Calculations with PW91 in FLEUR, carried out for one candidate at a time, are used to find which of 9 crystals of the Cu3Au type that contain platinum has a density of states near the Fermi level of 1.11 states/eV per atom within 0.03 states/eV per atom. All structures had been relaxed with PBE prior to the calculations reported here.

Already known for all candidates is the mean atomic mass, shown in the table below.

| candidate | mean atomic mass (u) |
|---|---|
| Ni3Pt | 93 |
| MnPt3 | 160 |
| Pt3Sn | 176 |
| InPt3 | 175 |
| Cu3Pt | 96 |
| FePt3 | 160 |
| Ag3Pt | 130 |
| Pt3Pb | 198 |
| Fe3Pt | 91 |

Among crystals of the Cu3Au type that contain platinum, a higher mean atomic mass has in earlier results mostly gone together with a lower density of states near the Fermi level, and the selection follows this relation.

For the first candidate, Ag3Pt, the calculation gives 0.32 states/eV per atom.

This is too low, so a crystal with a lower mean atomic mass is taken next: Fe3Pt, whose mean atomic mass is 91 u. It gives 1.13 states/eV per atom.

With its result inside the tolerance, this crystal is the one sought, and no further candidates are examined.